This section looks for the share of Al replaced by Pb at which the lattice parameter b of Al4AsP3 (Amm2) is 7.7705 Å, within 0.0300 Å. All runs use LDA in GPAW 26.7.0. Calculations can be carried out only at the following settings: 0, 6.25, 12.5 and 25 %.

A first run at 12.5 % yields 7.8544 Å. The result lies above the target, but one run cannot tell which way to move. At 25 %, the second run gives 8.2660 Å. This moved away from the target, so 0 %, on the other side, is tried next and gives 7.7592 Å. Here the result falls within the tolerance, which concludes the search.

Below, each run described above appears in the sequence in which it was performed.

| share replaced (%) | b (Å) |
|---|---|
| 12.5 | 7.8544 |
| 25 | 8.2660 |
| 0 | 7.7592 |